Biaxial strain in the (0001) plane as a means of setting the mean nearest-neighbour distance of W3MoS8 (R3m)

This section determines the biaxial strain in the (0001) plane at which W3MoS8 (R3m) attains a mean nearest-neighbour distance of 2.409 Å, within 0.001 Å, using GFN1-xTB calculations carried out in tblite. Calculations are available at -2.25, -1.5, -0.75 and 0 % and at no other settings.

A first calculation is made at 0 % and returns 2.419 Å. The value so far is too high. Since stretching a crystal usually moves its atoms apart, the next setting is -1.5 %, which gives 2.410 Å. This lies within the tolerance of the target, and the search ends after two runs.